## Matching a wanted Debye temperature within crystals that contain hydrogen

We search 13 crystals that contain hydrogen for a Debye temperature of 292.66 K, within 10.00 K, calculating one candidate at a time with PET-MAD-S 1.6 in UPET. Each candidate's mean atomic mass is already available, as listed here.

```
candidate	structure	mean atomic mass (u)
Ba2HF3	R3m	55.44
Ba2Hf2H3N3	P-4m2	67.67
Ba2HI2F	P2_1/m	91.41
BaPH	R3m	56.44
Na4H3F	Pm-3m	14.25
MoH2	fluorite	32.66
BaAsH	R3m	71.09
LiPbH3	cubic perovskite	43.43
Sr2ZnH6	I4/mmm	27.41
BaSbH	R3m	86.70
PdSnH6	R-3	28.90
YGaAg2H8	I-4	31.87
Cs2PtH3F3	Fmm2	57.88
```

The choice of candidate follows a pattern seen earlier for crystals that contain hydrogen. Where the mean atomic mass is higher, the Debye temperature is mostly lower.

The calculation for Na4H3F, the first candidate, gives 512.92 K. The last value is too high. A higher mean atomic mass points to Ba2HF3, at 55.44 u, which gives 296.59 K. The search stops here, since this crystal meets the requirement. It took two runs.